# Tuning the elastic constant C12 of SnS2 (CdI2 type) by biaxial strain in the (0001) plane

The aim was to find the biaxial strain in the (0001) plane at which the elastic constant C12 of SnS2 (CdI2 type) reached 35.69 GPa, within 0.50 GPa. This was done with PBE+D3(BJ) calculations in Quantum ESPRESSO 7.5. Only the settings -3, -2, -1 and 0 % were available for the runs.

The first run, at 0 %, gave 32.86 GPa.

At the outermost setting the value was too low. This left the settings on one side only, and of these -2 % was taken next. It gave 39.55 GPa.

Drawing a straight line through the last two results placed the target near -0.8 %. The closest setting available was -1 %, and it gave 35.94 GPa.

The search was therefore finished, having reached 35.69 GPa within the tolerance.